**Identification of a crystal with a prescribed band gap among crystals of space group I-4**

Among 16 crystals of space group I-4, the one with a band gap of 2.340 eV, within 0.200 eV, is sought. The band gap is calculated for one candidate at a time with r2SCAN in the unnamed code.

The volume per atom of each candidate, known from earlier calculations, is listed in the following table.

| candidate | volume per atom (Å³) |
|---|---|
| MgAlGaSe4 | 25.62 |
| Mg2SiGeP4 | 21.45 |
| HfZn4SiO8 | 12.39 |
| Al5AsN4 | 12.24 |
| Ba2SiGeN4 | 15.09 |
| MnCuAgSnSe4 | 25.29 |
| MgCdPb2As4 | 29.60 |
| BeSO4 | 11.63 |
| CsAs4F13 | 16.94 |
| K2GaInS4 | 27.05 |
| AlAgSiS4 | 22.12 |
| GaInCdTe4 | 34.29 |
| InAgGeSe4 | 26.70 |
| Li2CuPS4 | 18.63 |
| Zn2SiGeAs4 | 22.01 |
| HfTi2SnO8 | 10.63 |

Earlier results for crystals of space group I-4 show that those with a larger volume per atom mostly have a smaller band gap. This was used to guide the choice of candidates.

The calculation for CsAs4F13, chosen as the first candidate, gives 5.848 eV.

With the result above the target, MgCdPb2As4 is selected next for its larger volume per atom of 29.60 Å³. This yields 0.000 eV.

A straight line through the last two results places the target at a volume per atom of about 24.53 Å³. Of the remaining candidates, MnCuAgSnSe4 (25.29 Å³) comes closest and gives 0.000 eV.

As the value falls short of the target, a candidate with a smaller volume per atom is chosen, namely Mg2SiGeP4 (21.45 Å³), which yields 1.729 eV.

From a linear estimate, a volume per atom of about 20.09 Å³ is expected to give the target. The calculation is therefore performed for Li2CuPS4 (18.63 Å³), the closest remaining candidate, giving 2.393 eV.

As this value lies within the tolerance of the target, the search among the crystals was concluded with this candidate.